The question is which biaxial strain in the (0001) plane gives Gd2O3 (P-3m1) a density of 8.61 g/cm³, allowing a deviation of 0.01 g/cm³. I answer it with VASP 6.6.1, at the PBEsol level. The available settings are limited to -1, -0.5, 0, +0.5 and +1 %. No other settings can be run.

The run at 0 % comes first and gives 8.67 g/cm³. I next try +0.5 %, because the current value is too high and stretching a crystal usually lowers its density. The run gives 8.64 g/cm³.

A straight line through the last two runs reaches the target at about +1.00 %. The nearest setting available is +1 %, which gives 8.61 g/cm³. The result falls inside the tolerance, and I stop the search at this point.